The question is which pressure gives Hf2WSiO8 (P3m1) a volume per atom of 24.91 Å³, within a tolerance of 0.10 Å³. Each step is a calculation with MACE-MPA-0, carried out in MACE 0.3.16. Runs are available at 0, 2, 4 and 8 GPa and at no other settings.

Starting at 0 GPa, the calculation returns 25.99 Å³.

It is known that pressure lowers the volume per atom. Since the value found so far is too high, the search shifts accordingly to 2 GPa, where the result is 25.42 Å³.

A linear estimate from the last two runs points to roughly 3.8 GPa, so the next run uses the nearest available setting, 4 GPa, and yields 24.91 Å³.

That falls inside the tolerance, which brings the search to a close.